At which pressure does the density of HgCdTe2 (P3m1) reach 7.143 g/cm³, within 0.030 g/cm³? Calculations with Stillinger-Weber in LAMMPS answer this. Calculations can be done at 0, 1, 2 and 4 GPa and at no other setting.

The first value, obtained at 0 GPa, is 6.970 g/cm³. It is known that pressure raises the density. With the current value too low, the search continues at 2 GPa, which yields 7.283 g/cm³.

A straight line through the two latest results crosses the target near 1.1 GPa. The closest available setting is 1 GPa, and it yields 7.129 g/cm³. With this value the target of 7.143 g/cm³ is met, and no further run is needed.